Which pressure gives Te3O4 (Pmmm) a change in volume per atom of -13.6 %, to a tolerance of 0.4 %? Runs with PBE+D3 in CP2K settle the question. Results can be obtained at 2, 4, 6 and 8 GPa and at no other setting.

Starting at 2 GPa, one obtains -4.8 %. At the extreme setting used first, the value was too high. This leaves only the settings on one side to be tried. The run at 6 GPa gives -11.2 %. From the last two runs, a linear estimate puts the target at about 7.5 GPa. At 8 GPa, the nearest setting to this, the result is -13.5 %. The result meets the target within the tolerance, and the search stops here, after three runs.